The question here is at which biaxial strain in the (001) plane the mean nearest-neighbour distance of Zr4HfO10 (I4/m) comes within 0.0020 Å of 2.2116 Å. I answered it with PET-OMat-S+D3(BJ) calculations in UPET. I can only run the calculation at the following settings: -1.5, -0.75, 0, +0.75 and +1.5 %.

A first calculation at 0 % gives 2.1937 Å.
So far the value is too low. Since stretching a crystal usually moves its atoms apart, I moved to +1.5 %, which gives 2.2117 Å.
The result meets the target of 2.2116 Å within the tolerance, so the search ends after two runs.
Between the runs, an interpolation puts exactly 2.2116 Å at about +1.492 %.